The maximum zone-centre phonon frequency without LO shift of crystals that contain sulfur: a search for a set value

Which of 9 crystals that contain sulfur has a maximum zone-centre phonon frequency without LO shift of 2202.1 cm⁻¹, within 9.0 cm⁻¹? We calculate the maximum zone-centre phonon frequency without LO shift for one candidate at a time, with optPBE-vdW in VASP. Below is the volume per atom of each candidate, as found in earlier calculations.

| candidate | structure | volume per atom (Å³) |
|---|---|---|
| SnS2 | Fd-3m | 24.4 |
| Cu2HgGeS4 | I-42m | 20.9 |
| TaS2 | R3m | 20.4 |
| Zn3Be2Se4S | I-4m2 | 20.6 |
| AlWS4 | Cmmm | 19.5 |
| Be2Hg3Se4S | I-4m2 | 24.3 |
| Au2C2SN2O | Pm | 19.2 |
| AlS | P6_3/mmc | 22.6 |
| PbS2 | Fd-3m | 27.3 |

The volume per atom helps us here. In earlier results for crystals that contain sulfur, crystals with a larger volume per atom mostly had a lower maximum zone-centre phonon frequency without LO shift. The first candidate is SnS2. Its maximum zone-centre phonon frequency without LO shift comes out as 301.7 cm⁻¹. The value is below the target. Next comes Au2C2SN2O, whose volume per atom is smaller at 19.2 Å³. The result is 2200.2 cm⁻¹. It is within the tolerance, so the search ends with this crystal.